For NaLiMn3O6 (C2), the question was which strain along [100] under uniaxial stress would bring the band gap to 0.296 eV, within 0.007 eV. Runs with PBEsol in Quantum ESPRESSO were made to settle it. Calculations were limited to the settings 0, +1, +2 and +3 %.

Starting at 0 %, we found 0.249 eV.

With the first run at the end of the available range and its result too low, every remaining candidate lay on one side. We took +1 % next and obtained 0.300 eV. This fell within the tolerance, so the search was complete after two runs.